The question is at which biaxial strain in its plane the minimum direct gap of GeSnSe2S2 (single layer) reaches 1.061 eV, within 0.010 eV. I approached it with HSE06 calculations in VASP. Before these calculations, the structures were relaxed with a different method, PBEsol. Calculations can only be run at the following settings: -2.4, -1.2, 0, +1.2 and +2.4 %.

At 0 %, the calculation gives 1.140 eV. Too high, but with only one run the direction is unknown. A run at +2.4 % gave 1.265 eV. Linearly, the target would be reached at about -1.5 %. The nearest setting available is -1.2 %, and it yields 1.062 eV. This meets the target within the tolerance. The search is complete after three runs.

The table that follows lists each of the runs described above, in the order in which they were carried out.

```
strain (%),minimum direct gap (eV)
0,1.140
2.4,1.265
-1.2,1.062
```